Among 13 crystals that contain caesium, we look for a transverse speed of sound of 2.798 km/s, within 0.100 km/s, and run PBEsol in SIESTA on one candidate at a time. Each candidate already has a calculated mean nearest-neighbour distance, shown in the table.

```
candidate                   mean nearest-neighbour distance (Å)
CsCdCl3 (cubic perovskite)                               2.8011
CsCdBr3 (cubic perovskite)                               2.9480
CsCdF3 (cubic perovskite)                                2.4142
Cs2MgZnF6 (Fm-3m)                                        2.2663
Cs2TaNbO6 (Fm-3m)                                        2.2146
CsK3F4 (Pm-3m)                                           2.7456
Cs4SnS4 (P-43m)                                          2.9050
CsKPdF6 (F-43m)                                          2.1734
CsBr (rock salt)                                         3.5388
CsRbSb2O6 (Fm-3m)                                        2.2399
Cs2Pb2I3Br3 (Cmmm)                                       3.1726
Cs2NaYCl6 (Fm-3m)                                        2.8423
CsTlI3 (cubic perovskite)                                3.2961
```

The choice follows a trend in earlier results for crystals that contain caesium: a larger mean nearest-neighbour distance usually comes with a lower transverse speed of sound.

1. For Cs2TaNbO6, the first candidate, we obtain a transverse speed of sound of 4.072 km/s.
2. Too high. The next candidate, Cs2NaYCl6, has a larger mean nearest-neighbour distance (2.8423 Å) and yields 1.956 km/s.
3. A linear estimate from the last two results suggests a mean nearest-neighbour distance of about 2.5925 Å. Among those left, CsK3F4 is closest with 2.7456 Å. Its result is 2.274 km/s.
4. Since the value lies below the target, we choose a smaller mean nearest-neighbour distance and calculate CsCdF3 (2.4142 Å), which gives 2.098 km/s.
5. The rule of thumb fails for CsCdF3, whose result moves away from the target, showing that the mean nearest-neighbour distance does not settle everything. The search proceeds. Since the value lies below the target, we choose a smaller mean nearest-neighbour distance and calculate CsRbSb2O6 (2.2399 Å), which gives 3.819 km/s.
6. A linear estimate from the last two results suggests a mean nearest-neighbour distance of about 2.3433 Å. Among those left, Cs2MgZnF6 is nearest, at 2.2663 Å. Its result is 2.853 km/s.

This crystal meets 2.798 km/s, and the search concludes.